The task is to find the pressure that gives GaAlP2 (P3m1) a lattice parameter a of 3.868 Å, to within 0.002 Å. The lattice parameter a is calculated with PBE in SIESTA 5.4.2. Calculations can be run only at the settings 0, 0.5, 1 and 2 GPa.

At 0 GPa, the calculation yields 3.899 Å.

The value so far is too high. It is known that pressure usually shortens the lattice parameters. The next setting is therefore 1 GPa, on the side this points to. It gives 3.882 Å.

By a linear estimate, the target lies at about 1.82 GPa. The closest setting we can use is 2 GPa, which gives 3.867 Å.

This value is close enough to the target of 3.868 Å. No further run is needed.